The biaxial strain in the (100) plane is varied until the mean nearest-neighbour distance of TaNbNi6 (Pmm2), calculated with PBE in VASP 6.6.1, lies within 0.0040 Å of 2.5545 Å. The choice is limited to -1.5, -0.75, 0, +0.75 and +1.5 %, since runs are possible only there.

Starting at 0 %, the value is 2.5349 Å. So far the result is too low, and stretching a crystal usually moves its atoms apart. The search therefore continues with +1.5 %, giving 2.5717 Å. Through the last two results, a straight line meets the target at about +0.80 %, so the next run is at +0.75 %. It gives 2.5532 Å. The result is within the tolerance, and no further run is needed.